# Selecting from crystals of space group P3m1 by Debye temperature

Which of 9 crystals of space group P3m1 reaches a Debye temperature of 566.4 K, within 10.0 K? We answer this with PET-OMat-S in UPET 0.3.1, calculating one candidate at a time. Below, we list the mean atomic mass that is already known for each candidate.

```
candidate	mean atomic mass (u)
HgCdTe2	142
TaNbWC3	82
ZrCo6Si4Ge2	54
NiPtRu2	114
Co3Ni5Si2Ge2	56
FeNiPt	103
Ga3InN4	48
B6Sb5P	59
MgCd2HgS4	72
```

In earlier results, crystals of space group P3m1 whose mean atomic mass is higher mostly show a Debye temperature that is lower. The choice of candidates relies on this. TaNbWC3 comes first and gives a Debye temperature of 541.9 K. That is too low, so the next candidate has a lower mean atomic mass: B6Sb5P, at 59 u. It gives 491.6 K. Contrary to the rule of thumb, B6Sb5P moves the result away from the target, so the mean atomic mass does not tell the whole story. Since the value is too low, we move to a lower mean atomic mass and calculate ZrCo6Si4Ge2 (54 u), which yields 568.8 K. This crystal meets the target, and the search ends.